### Which thickness of a film with (001) faces brings TiSi2 (Cmcm) to the target density of states near the Fermi level?

This part looks for the thickness of a film with (001) faces that gives TiSi2 (Cmcm) a density of states near the Fermi level of 0.51 states/eV per atom, within 0.02 states/eV per atom. All runs use PBEsol in GPAW. Calculations are only available at the following settings: 3.6, 5.3, 7.1 and 8.9 Å.

At 7.1 Å, the first run gives 0.46 states/eV per atom.

The result is too low, and with just one run the direction is unclear. We therefore try 5.3 Å, which gives 0.51 states/eV per atom.

That is inside the tolerance for a target of 0.51 states/eV per atom, so we stop after two runs.